How to screen crystals of space group R3m that contain nitrogen for a target bulk modulus

Using PET-OMAD-S in UPET 0.3.1, we will calculate the bulk modulus of 11 crystals of space group R3m that contain nitrogen one by one until we find one at 204.6 GPa, allowing a deviation of 6.0 GPa.

Before we start, let's look at the formation energy of each candidate, as found in earlier calculations.

| candidate | formation energy (eV/atom) |
|---|---|
| Al2PN | -0.6943 |
| Sc3AlInN5 | -1.4329 |
| Zr3Ta2Nb2N7 | -1.4990 |
| Y2Sc2InN5 | -1.5191 |
| Y2ScGaN4 | -1.4316 |
| InAlN2 | -0.6410 |
| Sc4In3N7 | -1.1095 |
| HfVCN | -1.1387 |
| Ga2In5As6N | -0.0991 |
| YSc2AlN4 | -1.7536 |
| YSc2Al2N5 | -1.6328 |

Among crystals of space group R3m that contain nitrogen, those with a higher formation energy have mostly shown a lower bulk modulus in earlier results. That rule guides the choice here. The first candidate is Al2PN, and its bulk modulus comes out as 114.7 GPa. That falls short, so the next candidate is Sc3AlInN5, with a lower formation energy of -1.4329 eV/atom. Its result is 200.1 GPa. That value is close enough to the target of 204.6 GPa, and this crystal is the one the search was after. It took two runs.